At what share of In replaced by Ga does the mean nearest-neighbour distance of ScIn3O6 (R3) reach 1.96 Å, within 0.01 Å? This is determined by calculations with PBEsol in SIESTA 5.4.2. Only the settings 0, 33.3, 66.7 and 100 % are available for runs.

At 33.3 %, the first calculation yields 2.04 Å. This is too high. One run does not show which direction to take, so a second run is made at 0 %. It gives 2.11 Å. A linear estimate through the two latest runs gives about 71 %. The run at the nearest setting, 66.7 %, yields 1.98 Å. The change was in the right direction but too small. A run further on, at 100 %, gives 1.96 Å. The target is 1.96 Å, and this result falls within the tolerance. The search ends after four runs.